In this exercise we look among 10 crystals that contain indium for one with a Debye temperature of 183.36 K, within 10.00 K. The Debye temperature is calculated for one candidate at a time with SevenNet-l3i5 in SevenNet.

For each candidate we already know the mean atomic mass, as listed below.

| candidate | structure | mean atomic mass (u) |
|---|---|---|
| In2SbP | P3m1 | 96 |
| GaInSb2 | R3m | 107 |
| GaInBi2 | P-4m2 | 151 |
| Sc2GaInS6 | Cm | 47 |
| Ga3InSb4 | P-43m | 101 |
| InNi3Sn2 | P6/mmm | 88 |
| AlInAu | half-Heusler | 113 |
| AlInCdO4 | R3m | 45 |
| AlGa2InO6 | P-3m1 | 38 |
| Mg3GaInO6 | R3m | 32 |

Since earlier results for crystals that contain indium show that those with a higher mean atomic mass mostly have a lower Debye temperature, we let the mean atomic mass guide our choice.

The first candidate is AlInAu, and the calculation gives 129.88 K. Too low. A crystal with a lower mean atomic mass should bring us closer, so we try In2SbP with 96 u, which gives 202.47 K. From the last two results, a linear estimate gives a mean atomic mass of roughly 100 u. Among the candidates left, Ga3InSb4 is nearest with 101 u. The result is 183.39 K. This matches the target of 183.36 K, so the search stops after three runs.